We look among 12 crystals of the CsCl type for a maximum zone-centre phonon frequency without LO shift of 112.04 cm⁻¹, within 8.00 cm⁻¹. The maximum zone-centre phonon frequency without LO shift is computed for a single candidate at a time, using PET-OMat-S in UPET. The volume per atom of every candidate is already known from earlier calculations. Here they are.

```
candidate	volume per atom (Å³)
CdAu	19.5
GaCo	12.0
TaMo	16.8
TiFe	12.9
TaCu	15.1
TaRu	15.9
NiW	13.5
OsSi	13.0
LiPt	12.8
TiPd	16.0
LaMg	31.3
VCr	12.4
```

Earlier results give a useful hint, at least for crystals of the CsCl type. The volumes per atom and maximum zone-centre phonon frequencies without LO shift mostly move in opposite directions. So a candidate with a larger volume per atom likely has a lower maximum zone-centre phonon frequency without LO shift.

For VCr, the first candidate, the maximum zone-centre phonon frequency without LO shift is 313.32 cm⁻¹.

The result is above the target. We turn to a crystal with a larger volume per atom: TaMo, at 16.8 Å³. Its result is 220.72 cm⁻¹.

Too high. CdAu has a larger volume per atom, namely 19.5 Å³, so it comes next. It gives 108.92 cm⁻¹.

This crystal is the one that was sought, and the search stops.